## Search over biaxial strain in the (001) plane for the target minimum direct gap of Zn3CdTe2S2 (P-4m2)

This search looks for the biaxial strain in the (001) plane at which the minimum direct gap of Zn3CdTe2S2 (P-4m2) comes to 0.735 eV, within 0.006 eV, using PBE in VASP. Only the settings -1.6, -0.8, 0, +0.8 and +1.6 % are available for runs.

The first run, at 0 %, gives 0.778 eV. To find the direction after a result above the target, we run at +1.6 % and obtain 0.821 eV. A linear estimate from the last two runs puts the target near -1.60 %. We run at -1.6 %, the closest available setting, and obtain 0.720 eV. From a linear estimate on the last two points, the target lies at about -1.12 %. The run at the nearest setting, -0.8 %, gives 0.751 eV. Both neighbouring settings, -1.6 % and -0.8 %, miss the tolerance, although their results lie on either side of the target of 0.735 eV. Of the two, -1.6 % is closer, with 0.720 eV. A linear estimate puts the target at about -1.21 %.